On the biaxial strain in the (0001) plane needed for a given band gap in Ga2TeSe (R3m)

Which biaxial strain in the (0001) plane gives Ga2TeSe (R3m) a band gap of 0.44 eV, within 0.03 eV, is determined here by calculations with PBEsol+D3 in SIESTA 5.4.2. Runs could be performed at -2.25, -1.5, -0.75 and 0 % and at no other settings.

The first run, at 0 %, gives 0.24 eV. With the first run placed at the extreme end of the range and its result too low, the search could only move in one direction. -1.5 % was therefore tried next, giving 0.49 eV. Next comes -0.75 %, between -1.5 % and 0 %, whose results enclose the target. It gives 0.36 eV. No setting met the target. The neighbouring settings -1.5 % and -0.75 % bracket the target of 0.44 eV, but neither result falls within the tolerance. The closer of the two is -1.5 %, with 0.49 eV, and a straight line between the two results reaches the target at about -1.21 %.